Selecting from crystals of space group P-43m by their lattice thermal conductivities at 300 K

Among 11 crystals of space group P-43m, the task is to identify a crystal whose lattice thermal conductivity at 300 K equals 149 W/(m K) within 4 W/(m K). Each candidate in turn is calculated with PET-MAD-S 1.6 in UPET.

The mean atomic mass of every candidate is already known and is listed in the following table.

```
candidate,mean atomic mass (u)
GaB3P4,28.3
Ga4SbP3,61.7
Zn4Se3S,66.3
AlGa3P4,45.0
Ga4BiP3,72.6
B4As3N,35.3
AlB3N4,14.4
Zn4Te3S,84.5
Ga4SbAs3,78.2
Ga4AsP3,55.8
Ga4BiAs3,89.1
```

The choice was guided by a trend seen in earlier results for crystals of space group P-43m, namely that a higher mean atomic mass mostly comes with a lower lattice thermal conductivity at 300 K.

As a starting point, Zn4Te3S is calculated, giving a lattice thermal conductivity at 300 K of 13 W/(m K). Since the result lies below the target, the next candidate should have a lower mean atomic mass. This is AlB3N4, with 14.4 u, and its calculation gives 150 W/(m K). This value meets the target within the tolerance, so this crystal is the one being looked for.